**Search over pressure for a target density of HfSiC2 (P3m1)**

Calculations with PBEsol in SIESTA 5.4.2 are used to find the pressure at which the density of HfSiC2 (P3m1) comes to 7.47 g/cm³, within 0.01 g/cm³. The choice of setting is confined to 0, 2, 4 and 6 GPa, as runs cannot be performed anywhere else.

A first run was made at 2 GPa, giving 7.39 g/cm³.

With the value so far being too low, the search is moved towards 4 GPa, because pressure raises the density. This run gives 7.47 g/cm³.

This agrees with the target of 7.47 g/cm³ within the tolerance. The search is therefore completed, after two runs.